Screening crystals that contain nitrogen for a chosen shear modulus

Among 10 crystals that contain nitrogen, we seek one whose shear modulus is 17 GPa, to within 3 GPa. Each candidate is calculated in turn with PET-OMAD-S, using UPET.

Earlier work has established the formation energy of all candidates. The values are as follows.

```
candidate,structure,formation energy (eV/atom)
Sc2Al3InN6,Cm,-1.22
Al2In3Sb3N2,Imm2,-0.01
ZrHfCN,I-4m2,-1.54
Ta2WMoN4,P3m1,-0.90
Ta3Al3N8,R-3m,-1.17
Sc3Ga2InN6,C2/m,-1.03
Hf5Nb2N7,C2/m,-1.73
Mo2AsN,P-6m2,-0.31
Zr3Ti3C2N4,Pmm2,-1.61
RuMoN2,P6_3/mmc,-0.13
```

Since earlier results for crystals that contain nitrogen show that a higher formation energy mostly accompanies a lower shear modulus, we let the formation energy guide the choice.

1. For Sc3Ga2InN6, the first candidate, the shear modulus is found to be 97 GPa.
2. This is too high, so a crystal with a higher formation energy is taken next: Al2In3Sb3N2, with a formation energy of −0.01 eV/atom. It gives 17 GPa.

This meets the requirement, and the search is complete after two runs.